Density of CuPt (R-3m) as a function of pressure

Target: a density of 16.7 g/cm³ for CuPt (R-3m), to within 0.1 g/cm³. Variable: pressure. Calculations: r2SCAN, the unnamed code. Calculations are available only at 0, 5, 10, 15 and 20 GPa.

At 0 GPa, the calculation yields 15.8 g/cm³. It is known that pressure raises the density. As the value so far is too low, the search continued with 10 GPa. The result was 16.4 g/cm³.

The straight line through the previous two results meets the target at roughly 15.0 GPa, so the next run is at 15 GPa, the closest setting available. It gives 16.7 g/cm³. This satisfies the tolerance for the target value 16.7 g/cm³, and the search ends after three runs.